# Finding a crystal with a chosen effective electron mass among crystals of three elements

We search 8 crystals of three elements for an effective electron mass of 0.44 mₑ, within 0.01 mₑ, calculating one candidate at a time with revPBE+D3(BJ) in GPAW 26.7.0.

From earlier calculations we already have the minimum direct gap of each candidate, and we put them in a table.

| candidate | structure | minimum direct gap (eV) |
|---|---|---|
| Ga4P3N | P-4m2 | 0.622 |
| Al3InN4 | P3m1 | 1.392 |
| GaInSe2 | R3m | 0.422 |
| In2SeS | P-6m2 | 0.524 |
| BeHgS2 | P-4m2 | 1.273 |
| Al2GaAs3 | P3m1 | 1.326 |
| Al2GaSb3 | P3m1 | 0.744 |
| CsLuS2 | R-3m | 2.826 |

We lean on a trend from earlier results. In crystals of three elements, the ones with a larger minimum direct gap mostly show a larger effective electron mass, and that tells us where to look.

1. The first candidate is Al3InN4, which gives 0.27 mₑ.
2. That is too low, so we pick a crystal with a larger minimum direct gap: CsLuS2, at 2.826 eV, which gives 0.44 mₑ.

That is the one we want, so we stop the search after two runs.